We look among 13 crystals of four elements for one whose elastic constant C13 is 124 GPa, to within 5 GPa. Each candidate is calculated separately with PET-OMat-S in UPET.

From earlier calculations, the volume per atom of each candidate is already known:

```
candidate,volume per atom (Å³)
Ta3Nb2VN6 (P-6),11.30
Ba2MnCoO5 (P4/mmm),14.51
Ga3InBi2N6 (P31m),15.34
Ti2TaC2N (I4mm),10.42
Zn5HgTeSe5 (P3m1),25.75
NaGdInHg (P4/nmm),26.26
Al5In2Sb2As5 (R3m),27.03
Ti3Al2W3C4 (P3m1),12.34
SrTiNi2Sb2 (R3m),21.59
YScInN3 (P3m1),13.07
HfTaNb2N4 (P-6m2),11.04
Y2MnFeO6 (P-6m2),12.91
CdSnSeS (R-3m),24.41
```

For crystals of four elements, earlier results point one way: a larger volume per atom mostly comes with a lower elastic constant C13. The choice of candidate follows this.

The first crystal calculated is Ta3Nb2VN6. Result: 154 GPa. Too high, so we go to a larger volume per atom: Ba2MnCoO5 (14.51 Å³), which gives 55 GPa. The last two results, on a straight line, point to a volume per atom of about 12.27 Å³. Ti3Al2W3C4 is closest with 12.34 Å³ and gives 137 GPa. Join the last two results with a straight line and the target falls at a volume per atom near 12.68 Å³. We take Y2MnFeO6, with 12.91 Å³, and get 123 GPa. That fits, so the search stops with this crystal after four runs.